### The density of states near the Fermi level of AuTe2I (Pmma) as a function of share of Te replaced by P

A series of PBE calculations in VASP was undertaken to establish the share of Te replaced by P at which the density of states near the Fermi level of AuTe2I (Pmma) lies within 0.01 states/eV per atom of 0.42 states/eV per atom. Only the settings 25, 50, 75 and 100 % are open to calculation in the present work.

The initial run was made at 100 % and produced 0.52 states/eV per atom.

The first run used the setting at one end of the range, and its value came out too high. That leaves only the settings on one side, so 50 % is tried next. It gives 0.42 states/eV per atom. The search is therefore complete, having required two runs in total.